For SnC (zinc blende), the thickness of a hydrogen-capped film with (110) faces is varied until the band gap reaches 1.866 eV, within 0.060 eV. Each value comes from PBE in GPAW 26.7.0 with local orbitals. Only the settings 3.6, 5.4, 7.2 and 9 Å are available for runs.

We start at 7.2 Å and obtain 2.229 eV. That is too high, and one run does not show which way to go, so a second run is made at 5.4 Å. It gives 2.421 eV. The last step went the wrong way, so the next run is at 9 Å, on the other side. It gives 1.852 eV. This meets the target of 1.866 eV within tolerance, and the search ends after three runs in total.